# Finding a wanted electron affinity among films with (110) faces that contain bromine

I sought, among 11 films with (110) faces that contain bromine, a crystal with an electron affinity of 2.925 eV within 0.100 eV. The electron affinity was computed with PBEsol in VASP 6.6.1, one candidate at a time. The following table summarises the band gap of each candidate, taken from calculations carried out earlier.

```
candidate,crystal structure,film,band gap (eV)
CuBr(110),zinc blende,15.8 Å,0.864
In2IBr(110),Amm2,9.8 Å,1.282
Cs2PtBr4F2(110),–,"8 Å, F at the surface",1.645
Cs2TiBr2Cl4(110),Imm2,18.0 Å,1.702
TlBr(110),rock salt,4.6 Å,3.400
AgBr(110),–,"14 Å, Ag at the surface",0.581
Cs2PtH2Br4(110),–,"8 Å, H at the surface",2.555
SrCaPBr(110),–,"9 Å, Ca at the surface",0.528
RbKIBr(110),P4/mmm,13.8 Å,4.049
Na2Ag5Br7(110),–,"14 Å, Na at the surface",1.191
Cs2SnI4Br2(110),Imm2,19.8 Å,0.433
```

Earlier results for films with (110) faces that contain bromine show that those with a larger band gap mostly have a smaller electron affinity. I use this to guide the choice of the next candidate.

1. A first calculation, for In2IBr(110), gives 3.567 eV.
2. This is too high, so I turned to a crystal with a larger band gap: Cs2TiBr2Cl4(110), whose band gap is 1.702 eV. It gives 4.378 eV.
3. With Cs2TiBr2Cl4(110) the value went the wrong way, against the expected tendency. Clearly the band gap does not settle the matter alone, and the search goes on. Since the value exceeds the target, the next candidate should have a larger band gap. I chose TlBr(110) (3.400 eV) and obtained 2.331 eV.
4. The straight line through the previous two points meets the target at a band gap near 2.907 eV. I chose Cs2PtH2Br4(110), at 2.555 eV, as the nearest remaining candidate and found 2.985 eV.

That matches the target of 2.925 eV, and the search among the crystals is complete.